We determine the biaxial strain in the (001) plane at which the mean nearest-neighbour distance of MgZnCdO3 (Cm) reaches 2.0061 Å within 0.0005 Å, using PBEsol calculations in VASP. Calculations are available only at the following settings: 0, +0.5, +1 and +1.5 %.

The search starts at +1 %, giving 2.0076 Å. It is known that stretching a crystal usually moves its atoms apart. As the value so far is too high, the search moves to 0 %, which gives 2.0023 Å. Taking the last two results as linear gives about +0.72 % for the target. The nearest available setting is +0.5 %, with 2.0049 Å. Neither +0.5 % nor +1 %, two neighbouring settings whose results enclose the target of 2.0061 Å, comes within the tolerance. +0.5 % is closest, with 2.0049 Å. By linear interpolation, the target would be reached at about +0.72 %.